Search over pressure for a target lattice parameter a of Al4Te2SeS (P3m1)

The aim was to find the pressure at which the lattice parameter a of Al4Te2SeS (P3m1) reached 3.6630 Å, within 0.0100 Å. Each run was a MACE-MPA-0+D3(BJ) calculation in MACE. The settings open to the runs were limited to 0, 2, 4 and 8 GPa.

At 0 GPa, the first result was 3.8870 Å. At this point the result was too high. It is known that pressure usually shortens the lattice parameters, so the search moved to 4 GPa. This gave 3.7778 Å. From the last two runs, a linear estimate placed the target near 8.2 GPa. The closest setting that could be used was 8 GPa, where the value was 3.6595 Å. The result matched the target of 3.6630 Å within the tolerance, and no further runs were made.

The table below lists all runs described above, in the order in which they were made.

\begin{tabular}{lr}
\hline
pressure (GPa) & a (Å) \\
\hline
0 & 3.8870 \\
4 & 3.7778 \\
8 & 3.6595 \\
\hline
\end{tabular}